The biaxial strain in the (11-20) plane is sought at which Si4SnC5 (P3m1) has a volume per atom of 11.802 Å³, within 0.010 Å³, using calculations with PBE in the unnamed code. Runs could be performed at 0, +0.5, +1 and +1.5 % and at no other settings.

At 0 %, the first run yields 11.604 Å³. The result is too low, and because stretching a crystal usually gives it more volume, the search moves to +0.5 %, where the value is 11.700 Å³.

Drawn through the last two runs, a straight line meets the target at about +1.03 %. The next run is at +1 %, the nearest setting, and gives 11.797 Å³. This is close enough to the target, and three runs suffice.